To find a longitudinal speed of sound of 5.473 km/s within 0.100 km/s among 11 crystals of three elements, candidates are calculated one at a time with PET-OMat-S in UPET 0.3.1.

The mean atomic mass of each candidate is already known:

```
candidate  structure  mean atomic mass (u)
Na2NiF6        Fm-3m                  24.3
Si5Ge6Sn        P3m1                  57.9
MnCoNi          P3m1                  57.5
Na3SbSe4       I-43m                  63.3
Si5Ge6Sn          Pm                  57.9
La2Al3Ru        R-3m                  76.6
NbNi4Sn        F-43m                  74.4
NbV3O8          P2/m                  31.1
Al8Si3C3        C2/m                  24.0
Ge2SnN4           Cc                  45.7
Ni2CuPt        P-6m2                  94.0
```

Previous results for crystals of three elements link a higher mean atomic mass mostly to a lower longitudinal speed of sound, and the choice is based on this.

We start with Na3SbSe4, whose longitudinal speed of sound comes out as 2.335 km/s.

Too low. The next candidate has a lower mean atomic mass: Al8Si3C3, at 24.0 u, gives 7.344 km/s.

From the last two results, a straight line suggests a mean atomic mass of about 38.7 u. Ge2SnN4, with 45.7 u, is nearest among the rest and gives 6.428 km/s.

A higher mean atomic mass should lower the result, so Si5Ge6Sn (P3m1) (57.9 u) is calculated next, giving 5.427 km/s.

It is thus the crystal sought, identified after four runs.